Choosing the biaxial strain in the (110) plane for a wanted volume per atom of TiAlIrRu (P4mm)

The volume per atom of TiAlIrRu (P4mm) should come to 14.267 Å³, within 0.030 Å³. Runs with r2SCAN in GPAW 26.7.0 search for the biaxial strain in the (110) plane that gives it. Runs are possible only at 0, +1.2, +2.4 and +3.6 %.

The first run, at 0 %, gives 14.041 Å³. The value so far is too low. Since stretching a crystal usually gives it more volume, the next run uses +2.4 %, which gives 14.471 Å³. Drawing a straight line through the last two results puts the target near +1.3 %. The closest available setting is +1.2 %, which gives 14.257 Å³. This is within tolerance of the target, so the search ends.